A value of the pressure is looked for at which the lattice parameter c of Ga2BAs3 (P3m1) lies within 0.0020 Å of 9.3999 Å. The calculations are done in VASP with r2SCAN. It should be kept in mind that runs are possible at 0, 0.5, 1 and 1.5 GPa and at no other settings.

To begin with, a calculation is made at 1.5 GPa. It gives 9.3698 Å. So far the result is too low. It is known that pressure usually shortens the lattice parameters. Accordingly, 1 GPa is tried next, and 9.3841 Å is obtained. From the last two runs, a straight line gives about 0.45 GPa for the target. The closest available setting, 0.5 GPa, is chosen, and 9.3989 Å is found. The required accuracy has been reached, and the search is finished with three runs.

A complete list of the runs, in the order in which they were made, is given below.

\begin{tabular}{lr}
\hline
pressure (GPa) & c (Å) \\
\hline
1.5 & 9.3698 \\
1 & 9.3841 \\
0.5 & 9.3989 \\
\hline
\end{tabular}